Finding a desired minimum direct gap among crystals that contain selenium

Target: a minimum direct gap of 3.992 eV, within 0.090 eV. Candidates: 13 crystals that contain selenium. Method: LDA in Quantum ESPRESSO 7.5, one candidate per run. The structures come from an earlier relaxation with r2SCAN. We already know the mean atomic mass of all candidates. The table shows it.

| candidate | mean atomic mass (u) |
|---|---|
| Zn3Cd5Se4S4 (Cm) | 75.14 |
| Zn2Pb2Se3S (Pm) | 101.77 |
| Ge2Sb2Se5 (Cm) | 87.07 |
| InSe (Pnnm) | 96.90 |
| Mg3Te2Se (C222) | 67.85 |
| GaIn3Te2Se2 (C2) | 103.42 |
| Zn2SeS (I-42d) | 60.45 |
| Mg2GaAgSe4 (I-42m) | 67.76 |
| GeSe2O6 (P2_1/c) | 36.29 |
| Mg3Se2S (P3m1) | 43.82 |
| CuSeCN (P6_3mc) | 42.13 |
| MgCdSe2 (P-3m1) | 73.66 |
| Zn3CdSeS3 (Amm2) | 60.46 |

For crystals that contain selenium, mean atomic mass and minimum direct gap mostly move in opposite directions in earlier results. A higher mean atomic mass therefore suggests a smaller minimum direct gap. A first calculation, for Zn2Pb2Se3S, gives 0.906 eV. Below the target, the search moves to a lower mean atomic mass and takes GeSe2O6 (36.29 u). This gives 4.036 eV. The result is close enough to 3.992 eV, so this is the crystal looked for.